**Finding the pressure at which KYMgN2 (P-4m2) reaches a given lattice parameter c**

The target is a lattice parameter c of 6.0909 Å for KYMgN2 (P-4m2), within 0.0200 Å, and the setting to find is the pressure. The runs used PBEsol in VASP. The setup allows runs at 0, 1, 2, 3 and 4 GPa and at no other settings.

The first setting is 0 GPa. The result is 6.2899 Å. The value so far is too high. Since pressure usually shortens the lattice parameters, the next run was 1 GPa, which gave 6.1911 Å.

The last two runs give a linear estimate of about 2.0 GPa. The next run is at 2 GPa, the nearest setting, and gives 6.1043 Å. This meets the target of 6.0909 Å within the tolerance, and the search stops after three runs.